## Looking for the pressure that gives Ba2ZrTiO6 (Fm-3m) the wanted mean nearest-neighbour distance

We want the mean nearest-neighbour distance of Ba2ZrTiO6 (Fm-3m) at 2.182 Å, within 0.004 Å, and need the pressure that gets us there. Method: SevenNet-l3i5, program: SevenNet. The available settings are limited to 0, 5, 10, 15 and 20 GPa, and the answer must be sought among these.

Run 1 at 0 GPa gives 2.204 Å.

The value so far is too high. Since pressure usually brings the atoms closer together, the next run uses 5 GPa, which gives 2.181 Å. That matches 2.182 Å within the tolerance. Search finished.